## Effect of pressure on the density of SnSbF (P-6m2)

This section determines the pressure at which SnSbF (P-6m2) has a density of 7.45 g/cm³, within 0.03 g/cm³, using LDA in SIESTA. Runs are restricted to 0, 2, 4 and 8 GPa, and no intermediate settings can be computed.

Starting at 0 GPa, the calculation yields 7.28 g/cm³. Because pressure raises the density, a value that is too low calls for a move toward 2 GPa. The run there gives 7.46 g/cm³. With this, the search is complete after two runs. An interpolation between the runs places exactly 7.45 g/cm³ at about 1.89 GPa.